Using r2SCAN in the unnamed plane-wave code, we determine at which biaxial strain in the (001) plane the product of resistivity and mean free path of TiAg (P4/nmm) comes to 16.57 ×10⁻¹⁶ Ω m², within 0.20 ×10⁻¹⁶ Ω m². Keep in mind that runs exist only for -1.5, 0, +1.5 and +3 %, so the answer must be one of these settings.

At 0 %, the starting point, the result is 17.73 ×10⁻¹⁶ Ω m². The value is above the target. One run alone does not show the direction, so we try +3 % next and obtain 21.55 ×10⁻¹⁶ Ω m². Drawing a straight line through the last two points gives about -0.9 % for the target. The nearest setting we can use is -1.5 %. It gives 16.56 ×10⁻¹⁶ Ω m². That result is close enough to the target of 16.57 ×10⁻¹⁶ Ω m², and no further runs are needed.

The table below lists every run described above, in the order in which it was carried out.

```
strain (%)  resistivity × mean free path (×10⁻¹⁶ Ω m²)
0                                                17.73
3                                                21.55
-1.5                                             16.56
```